# Pressure as a means of setting the density of MgS (rock salt)

Using the unnamed code at the r2SCAN+D3(BJ)-ATM level, we search for the pressure at which the density of MgS (rock salt) equals 2.852 g/cm³ within 0.010 g/cm³. The set of settings at which runs were possible comprises 0, 2.5, 5 and 10 GPa and no others.

At 10 GPa, the first result is 2.978 g/cm³. The current value is too high. As pressure raises the density, the appropriate next setting is 2.5 GPa, for which the calculation returned 2.775 g/cm³. The straight line through the preceding two runs meets the target at roughly 5.3 GPa. At the nearest available setting, 5 GPa, the result is 2.847 g/cm³. This value lies within the tolerance, and the search therefore ends after three runs.